Which of 10 crystals of two elements has a shear modulus of 162 GPa, within 7 GPa? We calculate the shear modulus with revPBE in SIESTA, one candidate at a time. The following table collects the volume per atom of the candidates, as obtained in earlier calculations.

```
candidate,structure,volume per atom (Å³)
NbIr3,Cu3Au type,15.2
CdAu,WC type,20.0
TiC,rock salt,10.3
HgS,rock salt,21.5
BaSr,CsCl type,55.9
HfC,rock salt,12.8
NaBr,P6_3/mmc,35.4
ZrC,rock salt,13.2
Al2Rh,P4/mmm,17.3
NiSi2,fluorite,13.7
```

Earlier results for crystals of two elements show that those with a larger volume per atom mostly have a lower shear modulus, and we use this to guide the choice. The first candidate is HfC, and its shear modulus comes out as 183 GPa. Since the result is above the target, the next candidate should have a larger volume per atom. We choose Al2Rh (17.3 Å³), which gives 62 GPa. A linear estimate from the last two results places the target near a volume per atom of 13.6 Å³. The nearest remaining candidate is NiSi2 (13.7 Å³), which yields 48 GPa. With NiSi2, the result moved the wrong way. The rule of thumb is only a rough guide, and the volume per atom is not all that matters. We carry on. Since the result is below the target, the next candidate should have a smaller volume per atom. We choose ZrC (13.2 Å³), which gives 163 GPa. This crystal meets the target within the tolerance, and no further candidates need to be checked.